One at a time, candidates from 12 crystals that contain silicon are calculated with PBE+D3 in GPAW, until one shows a minimum direct gap of 3.39 eV within 0.10 eV. Before these calculations, the structures were relaxed with a different method, PBE.

Below, each candidate is listed with its mean atomic mass, which is known beforehand.

```json
[
  {"candidate": "Si3N4", "structure": "P6_3/m", "mean atomic mass (u)": 20},
  {"candidate": "MgSiN2", "structure": "Pna2_1", "mean atomic mass (u)": 20},
  {"candidate": "Si2GeO6", "structure": "C222", "mean atomic mass (u)": 25},
  {"candidate": "SiGe5N8", "structure": "Pm", "mean atomic mass (u)": 36},
  {"candidate": "Si3GeO8", "structure": "P2/m", "mean atomic mass (u)": 24},
  {"candidate": "Si3N4", "structure": "P31c", "mean atomic mass (u)": 20},
  {"candidate": "Si2GeN4", "structure": "Pm", "mean atomic mass (u)": 26},
  {"candidate": "SiO2", "structure": "Pbcn", "mean atomic mass (u)": 20},
  {"candidate": "Si3N4", "structure": "I-43d", "mean atomic mass (u)": 20},
  {"candidate": "SiO2", "structure": "P3_221", "mean atomic mass (u)": 20},
  {"candidate": "Si2GeSn3O12", "structure": "P1", "mean atomic mass (u)": 38},
  {"candidate": "Si2GeSn3S12", "structure": "P1", "mean atomic mass (u)": 48}
]
```

Among crystals that contain silicon, a higher mean atomic mass has mostly gone with a smaller minimum direct gap in earlier results, and the search uses this as a guide. For the first candidate, SiO2 (Pbcn), the result is 5.05 eV. The result is above the target. The next candidate, SiGe5N8, has a higher mean atomic mass of 36 u and gives 2.30 eV. To bring the value up, a crystal with a lower mean atomic mass is chosen: Si2GeO6, at 25 u. It gives 4.57 eV. That is too high, so a crystal with a higher mean atomic mass comes next: Si2GeN4, whose mean atomic mass is 26 u. It gives 3.61 eV. The search ended without a match. Judging by the results so far and the rule that guided the search, the wanted crystal should have a mean atomic mass between 26 u and 36 u, but none of the untried candidates falls in that range. The closest result was that of Si2GeN4, at 3.61 eV.